The strain along [110] under uniaxial stress at which PtGe3TeSe3 (P4/mmm) reaches a given uniaxial stress

For PtGe3TeSe3 (P4/mmm), the uniaxial stress should be -0.67 GPa, within 0.10 GPa. Which strain along [110] under uniaxial stress gives this? PBEsol calculations in Quantum ESPRESSO are used to find out. Runs are possible only at -2, -1, +1 and +2 %.

The first run is at -2 %. It gives -1.39 GPa.

At this point the value is too low. The next setting follows from a known fact: more stretching needs more tensile stress. So we take -1 %. This gives -0.70 GPa.

That is close enough. The search took two runs.